Using VASP with PBE, we change the biaxial strain in the (001) plane for Sr2HfTiO6 (P4/m) until its strain normal to the plane lies within 0.1 % of 1.0 %. The available settings are -1.5, -0.75, +0.75 and +1.5 %, and no others.

At +0.75 %, the first result is -0.5 %. The current result is too low. Because a crystal that is stretched in a plane usually gets thinner across it, the step goes to -0.75 %. It gives 0.5 %.

A straight line through the last two results points to roughly -1.50 %. We take -1.5 %, the nearest setting available, and get 1.0 %. The result is close enough to 1.0 %, and the search ends here.

The following table gives every run described above, listed in the order of execution.

```
strain (%)	normal strain (%)
0.75	-0.5
-0.75	0.5
-1.5	1.0
```